The question here is which pressure gives MgZn3O4 (Pmm2) a density of 5.596 g/cm³, to within 0.030 g/cm³. Calculations with PBEsol, run in VASP 6.6.1, are used to answer it. The possible settings for a run are limited to 0, 5, 10 and 20 GPa, so the answer has to be found among these values.

A first calculation at 0 GPa returns 4.985 g/cm³. So far the result is too low. It is known that pressure raises the density. The search therefore continues with 10 GPa, and the calculation returns 5.308 g/cm³. A linear estimate from the last two points puts the target near 18.9 GPa, so the run is made at 20 GPa, the closest setting available, and gives 5.580 g/cm³. The deviation from the target is now within the tolerance. The search therefore ends after three runs.